Using HSE06 in VASP 6.6.1, we search for the pressure that gives AlPO4 (P3_221) a minimum direct gap of 8.225 eV, within 0.040 eV. All structures used here had first been relaxed with PBE. The settings available for the runs were 0, 5, 10, 15 and 20 GPa, and no others.

Starting with 0 GPa, we get 7.459 eV. With the first run at an extreme setting and its value too low, every remaining setting lies on one side of it. Of these, we take 10 GPa next, and it gives 8.047 eV. A straight line through the last two runs reaches the target at about 13.0 GPa. The nearest available setting is 15 GPa, which gives 8.207 eV. The result is within the tolerance, so the search is complete after three runs in total.